The aim was to find, among 10 crystals of space group C2/m, one whose density is 7.37 g/cm³ to within 0.10 g/cm³, calculating candidates one after another with PBEsol in GPAW.

Below, each candidate is shown with its known mean atomic mass.

```
candidate  mean atomic mass (u)
Si3Ge2                    45.90
GeSe4C                    66.75
Hf8Si7Ge                 106.07
ZrSi3O8                   25.29
In2Sn                    116.12
Ge7TeSe6                  79.27
Mg3BiAs                   71.36
Rb4FeAgF8                 46.97
BiSb6                    134.22
Cd4Te3Se                 113.93
```

For crystals of space group C2/m, earlier results show a higher density mostly where the mean atomic mass is higher, so this trend guides the search.

Starting with GeSe4C, we obtain 4.25 g/cm³. The result is under the target, so the next choice was In2Sn, with its higher mean atomic mass of 116.12 u. It gives 7.52 g/cm³. A linear estimate from the last two results points to a mean atomic mass of about 113.86 u. Among those left, Cd4Te3Se (113.93 u) is closest, with a result of 7.37 g/cm³. The result falls within the tolerance, so this is the crystal the search was looking for.